Among 14 crystals of space group P6_3/mmc, a crystal with a maximum zone-centre phonon frequency without LO shift of 328.93 cm⁻¹ ± 30.00 cm⁻¹ is sought. Candidates are calculated one after another using MACE at the MACE-MPA-0 level.

The table below lists the mean nearest-neighbour distance of the candidates, as determined in earlier calculations.

| candidate | mean nearest-neighbour distance (Å) |
|---|---|
| Ta2Al3C4 | 2.04 |
| Na3As | 2.97 |
| TaMoN2 | 2.18 |
| Na3Bi | 3.20 |
| LiSiPb | 2.93 |
| W2GeC | 2.27 |
| Ba3Nb2SnO9 | 2.20 |
| ScInO2 | 2.16 |
| WMoN2 | 2.16 |
| KLiTe2 | 3.07 |
| Na3Sb | 3.12 |
| RbMgBO3 | 1.76 |
| Ba3BiN | 2.96 |
| LiGaC | 2.22 |

Earlier results for crystals of space group P6_3/mmc show that those with a larger mean nearest-neighbour distance mostly have a lower maximum zone-centre phonon frequency without LO shift. This is used to guide the choice of candidates.

A first calculation for Na3As gave a maximum zone-centre phonon frequency without LO shift of 206.17 cm⁻¹. To bring the value up, the next pick had a smaller mean nearest-neighbour distance. It was LiSiPb, whose mean nearest-neighbour distance was 2.93 Å, and the result was 264.23 cm⁻¹. As the last result is too low, W2GeC, with a smaller mean nearest-neighbour distance (2.27 Å), was calculated next and gave 339.74 cm⁻¹. The target of 328.93 cm⁻¹ is thereby met within the tolerance, and this crystal is identified as the one sought.